### Minimum direct gap as a selection criterion for films with (001) faces

Among 9 films with (001) faces, one is sought whose minimum direct gap lies within 0.10 eV of 2.60 eV. The minimum direct gap is obtained candidate by candidate from PBEsol calculations in VASP.

For each candidate, the mean nearest-neighbour distance has already been calculated. The values are as follows.

```
candidate,crystal structure,film,mean nearest-neighbour distance (Å)
Ta2NbN5(001),–,"10 Å, Nb at the surface",1.95
Pb3TeSe2(001),Immm,19.8 Å,2.98
YNbO4(001),P2/c,5.3 Å,1.92
ZrHfO4(001),P2/c,5.3 Å,2.05
ZnWO4(001),P2/c,9.8 Å,1.85
Li2PtF6(001),P4_2/mnm,13.7 Å,1.94
Na3PSeS3(001),–,"14 Å, Se at the surface",2.37
PbS(001),rock salt,11.7 Å,2.74
RbHgSe(001),–,"7 Å, Rb at the surface",2.94
```

Within films with (001) faces, earlier work shows that a smaller minimum direct gap is mostly found together with a larger mean nearest-neighbour distance, and candidates are chosen accordingly.

Starting with Pb3TeSe2(001), one obtains 0.18 eV. The value lies below the target, so ZrHfO4(001), whose mean nearest-neighbour distance of 2.05 Å is smaller, is calculated next, giving 3.76 eV. The straight line through the two most recent results meets the target at a mean nearest-neighbour distance of about 2.35 Å. Nearest of the rest is Na3PSeS3(001), at 2.37 Å, with a result of 2.15 eV. The search ended without a match. On the results so far and the rule that guided the search, the wanted crystal should have a mean nearest-neighbour distance between 2.05 Å and 2.37 Å, but none of the untried candidates falls within that range. The closest result was that of Na3PSeS3(001), at 2.15 eV.